### Screening crystals of three elements for a specified density

Among 15 crystals of three elements, a crystal is sought with a density of 8.08 g/cm³, within a tolerance of 0.20 g/cm³. The density of each candidate is calculated in turn with PBEsol, using GPAW. Each candidate is listed below with its mean atomic mass, which does not need to be calculated.

```
candidate	mean atomic mass (u)
Ta3NbAl12 (Im-3m)	60.0
Li3Os4Si3 (C2/m)	86.6
Ti2AlMo (Heusler)	54.7
AlIn3N4 (Cm)	53.4
Na2CuBr3 (P-3m1)	58.2
Mo4SiGe7 (Pm)	76.7
Bi3Se2S (P-3m1)	136.2
Cr2CoO4 (spinel)	32.4
CoRuSi2 (P2_1)	54.0
TiNiSi2 (Pmmn)	40.7
CaTi4O8 (R-3m)	27.7
AlFe2Rh (P4/mmm)	60.4
Al3Cu3Ru4 (C2/m)	67.6
Ge7Sn3C2 (Cm)	74.0
Al4Co3Os (Im-3m)	59.4
```

Previous results for crystals of three elements indicate that the density is mostly higher where the mean atomic mass is higher. This relation informs the selection.

The search begins with Ti2AlMo, whose density is calculated to be 5.84 g/cm³. Being too low, this value points to a crystal with a higher mean atomic mass. Li3Os4Si3, with 86.6 u, is calculated next and gives 11.88 g/cm³. The last two results, joined by a straight line, point to a mean atomic mass of about 66.5 u. This is best matched among the remaining candidates by Al3Cu3Ru4 (67.6 u), for which the value is 8.71 g/cm³. A straight line through the last two results places the target at a mean atomic mass of about 63.8 u. Of the remaining candidates, AlFe2Rh comes closest, with 60.4 u, and gives 8.13 g/cm³. Accordingly, this is the crystal that was looked for, and no further candidates need be examined.